VASP 6.6.1 calculations with PBEsol guide the search. The target is a maximum zone-centre vibration frequency of 733 cm⁻¹ for Ga2O3 (R-3c), within 3 cm⁻¹. We vary the share of Ga replaced by Al. We restrict the search to the settings we can compute, which are 0, 25, 50, 75 and 100 %.

The search starts at 25 %, with a result of 686 cm⁻¹.

Too low. To find the direction we need a second point. At 75 % the result is 718 cm⁻¹.

Fit a straight line to the last two points. It predicts the target at about 98 %. At 100 %, the nearest setting, we obtain 734 cm⁻¹.

The result is within the tolerance, so no further run is needed.